**Matching a wanted ionisation energy within films with (001) faces**

Among 12 films with (001) faces, one with an ionisation energy of 7.5 eV (tolerance 0.2 eV) is sought. Each candidate is calculated separately, PBEsol in Quantum ESPRESSO 7.5. The candidates and their mean nearest-neighbour distances, as found in earlier calculations, are as follows.

| candidate | crystal structure | film | mean nearest-neighbour distance (Å) |
|---|---|---|---|
| NaMgF3(001) | Pnma | 10.7 Å | 2.025 |
| LaScO3(001) | Pnma | 8.5 Å | 2.108 |
| CdS2(001) | Pa-3 | 6.3 Å | 2.263 |
| ZrO2(001) | Pnma | 9.7 Å | 2.057 |
| MgSiO3(001) | C2/c | 9.8 Å | 1.686 |
| Zr2Hf3O10(001) | – | 8 Å, Zr at the surface | 2.001 |
| ZrTiO4(001) | P2/c | 7.6 Å | 1.923 |
| CdSnO3(001) | C2/m | 14.1 Å | 2.061 |
| Sc2InN3(001) | – | 10 Å, Sc at the surface | 2.136 |
| CsCl(001) | rock salt | 3.4 Å | 3.445 |
| CaMgSi(001) | Pnma | 8.2 Å | 2.751 |
| YSc4N5(001) | I4/m | 6.8 Å | 2.201 |

The choice of candidates follows a trend seen earlier for films with (001) faces. Those with a larger mean nearest-neighbour distance mostly have a lower ionisation energy. The first candidate is NaMgF3(001). Its ionisation energy comes out as 8.0 eV. The result is too high. Moving to a larger mean nearest-neighbour distance, Sc2InN3(001) at 2.136 Å gives 3.8 eV. A linear estimate puts the target at a mean nearest-neighbour distance of about 2.038 Å. ZrO2(001) comes nearest with 2.057 Å and yields 7.5 eV. This crystal matches the target within the tolerance, which ends the search after three runs.